## Locating the pressure that yields a desired lattice parameter c for HfTa2SiC2 (P-3m1)

This section locates the pressure at which the calculated lattice parameter c of HfTa2SiC2 (P-3m1) equals 9.262 Å, within 0.005 Å. All runs use vdW-DF-cx in SIESTA. No setting other than 0, 2.5, 5 and 10 GPa can be sampled.

We start at 0 GPa and obtain 9.302 Å. The value obtained so far is too high. It is known that pressure usually shortens the lattice parameters, so the search moves to 2.5 GPa and obtains 9.276 Å.

A straight line through the last two runs reaches the target at about 3.8 GPa. The nearest available setting, 5 GPa, gives 9.251 Å. The target of 9.262 Å is bracketed by the neighbouring settings 2.5 GPa and 5 GPa, and no setting lies in between. Of the two, 5 GPa comes closer with 9.251 Å, still outside the tolerance. Linear interpolation suggests about 3.9 GPa.